We searched for the strain along [010] under uniaxial stress at which Na2TeH2O (Pm) had a band gap of 1.38 eV, allowing a deviation of 0.01 eV. All runs used PBE in GPAW. As a first step, done beforehand, the crystal structures had been relaxed with PBEsol. We could only run calculations at -3, -2, -1 and 0 %, so we limited the search to these settings.

At 0 %, the first calculation gave 1.46 eV.

We had started at one end of the range, and the result there was already too high. Because no setting lay further out on that side, the search could only continue in the other direction. The next run used −1 % and returned 1.43 eV.

Using a linear estimate from the last two runs, we expected the target at about −2.7 %. The run at −3 %, the nearest available setting, gave 1.34 eV.

From the last two points, a straight line gave about −2.1 % for the target. The nearest available setting was −2 %. It gave 1.39 eV.

That was close enough, and the search ended here.